### Screening crystals that contain niobium for a target mean nearest-neighbour distance

The task is to find which of 13 crystals that contain niobium has a mean nearest-neighbour distance of 2.18 Å, within 0.03 Å. We shall calculate the mean nearest-neighbour distance with PBE in VASP, taking one candidate after another.

Before we start, here is the mean atomic mass of each candidate, which is known in advance.

| candidate | mean atomic mass (u) |
|---|---|
| Li2NbCo3O8 (P6_3mc) | 29.40 |
| K2NaNb3S9 (P3m1) | 44.56 |
| TaNbSbAsO10 (Amm2) | 45.04 |
| Ta2Nb2VC5 (Imm2) | 65.87 |
| K2TaNbO6 (Pmm2) | 44.80 |
| TiNbMo4 (P2/m) | 87.43 |
| Nb3N5 (Cmcm) | 43.59 |
| Ta2Nb2TeC2S (Pmn2_1) | 91.42 |
| Hf2NbO6 (P-3m1) | 60.65 |
| Ta4Nb4As3P5 (Pm) | 92.19 |
| NbIrW2O8 (Cmmm) | 65.07 |
| Nb4AlC3 (P6_3/mmc) | 54.33 |
| LaNbSn2O6 (P4/mmm) | 56.52 |

For crystals that contain niobium, earlier results suggest that the mean nearest-neighbour distance is mostly larger where the mean atomic mass is higher. This is our guide in choosing the next candidate. First, Ta2Nb2TeC2S: the calculation gives 2.39 Å. Since the value is too high, we look for a lower mean atomic mass. Ta2Nb2VC5 has 65.87 u, and its result is 2.19 Å. That falls within the tolerance, so the search among the crystals is complete.